Calculations with PET-OMat-S in UPET are used to determine the strain along [110] under uniaxial stress at which Fe5Co6NiPt2 (P4mm) has a density of 10.64 g/cm³, to within 0.01 g/cm³. It should be kept in mind that the calculations were restricted to -1.5, 0, +1.5 and +3 %.

Starting at 0 %, the result is 10.69 g/cm³. The current value is too high, and the physics offers a clear guide here: stretching a crystal usually lowers its density. Following this, the search turns to +3 %, where the value is 10.58 g/cm³. From a linear estimate based on the last two runs, the target should lie near +1.4 %. A run at the nearest available setting, +1.5 %, gives 10.64 g/cm³. This meets the target of 10.64 g/cm³ within the tolerance, which concludes the search after three runs.